Selection from crystals of space group R-3c by minimum direct gap

Which of 10 crystals of space group R-3c has a minimum direct gap of 1.59 eV, within 0.20 eV? Candidates are calculated one after another with r2SCAN+rVV10 in VASP.

For each candidate, the volume per atom from previous calculations is shown in the table below.

| candidate | volume per atom (Å³) |
|---|---|
| YAlO3 | 10.020 |
| B2O3 | 9.600 |
| TaAgO3 | 12.045 |
| IrTe6I3 | 34.630 |
| CaCO3 | 12.177 |
| LaAlO3 | 10.804 |
| B2S3 | 17.818 |
| Y2O3 | 14.459 |
| IrTe6Cl3 | 29.195 |
| B2Te3 | 27.346 |

The choice is guided by a trend seen in earlier results for crystals of space group R-3c: as the volume per atom rises, the minimum direct gap mostly falls. A minimum direct gap of 5.69 eV is obtained for YAlO3, the first candidate. The result is too high. IrTe6Cl3, whose volume per atom is larger at 29.195 Å³, follows and gives 1.57 eV. With two runs made in total, this crystal is identified as the one sought.